For ZrNbCN (P4/mmm) we ask which biaxial strain in the (001) plane gives a density of 7.644 g/cm³ within 0.010 g/cm³. The answer comes from a series of PBEsol calculations carried out in Quantum ESPRESSO. We can only run the calculation at the following settings: -0.5, 0, +0.5 and +1 %.

The starting run at +0.5 % comes out at 7.520 g/cm³. The current value is too low, and since stretching a crystal usually lowers its density, we choose 0 % for the next run. It yields 7.584 g/cm³.

From the last two runs, a straight line suggests -0.47 %. We take the nearest available setting, -0.5 %, and obtain 7.649 g/cm³. Since this lies within the tolerance, we stop here.